# Hf2TiSe6 (P-3m1): finding the biaxial strain in the (11-20) plane that gives the wanted volume per atom

At which biaxial strain in the (11-20) plane does the volume per atom of Hf2TiSe6 (P-3m1) reach 23.554 Å³, within 0.050 Å³? I answered this with PBE+D3(BJ) calculations in VASP. The only settings available for runs are 0, +0.8, +1.6 and +2.4 %.

Starting at 0 %, I get 22.947 Å³.

The result so far is too low. Since stretching a crystal usually gives it more volume, I moved to +0.8 %, which gives 23.265 Å³.

The linear estimate from the last two points is about +1.53 %. I ran the closest available setting, +1.6 %, and got 23.587 Å³.

This meets the target of 23.554 Å³ within the tolerance, and I stopped after three runs.